## Selection of a crystal by refractive index from crystals of two elements

Which of 11 crystals of two elements has a refractive index of 1.63 within 0.03 is determined by r2SCAN calculations in the unnamed code, one candidate at a time. Earlier calculations give the band gap of each candidate, listed below.

| candidate | structure | band gap (eV) |
|---|---|---|
| SeO2 | P2_12_12_1 | 3.8 |
| ZnS | P3m1 | 2.7 |
| CsCl | CsCl type | 5.9 |
| TiO2 | P6_222 | 3.9 |
| SrO2 | Cmcm | 3.0 |
| ThO2 | I4_1/amd | 3.5 |
| ZnSe | P4_2/mnm | 2.0 |
| Li2S | antifluorite | 3.9 |
| LiC | Immm | 3.8 |
| AlN | P6_3/mmc | 4.0 |
| BaS | rock salt | 2.6 |

The choice is guided by earlier results for crystals of two elements: where the band gap is larger, the refractive index is mostly lower.

1. First, TiO2 is calculated: 1.84.
2. The result is too high. Next is AlN, whose band gap is larger (4.0 eV), giving 2.07.
3. Against the rule of thumb, AlN moved the result away from the target. The band gap is not all that counts, and the search goes on. To lower the result, CsCl is chosen for its larger band gap of 5.9 eV. It gives 1.64.

The result meets the target of 1.63 within tolerance, and the search ends with this crystal after three runs.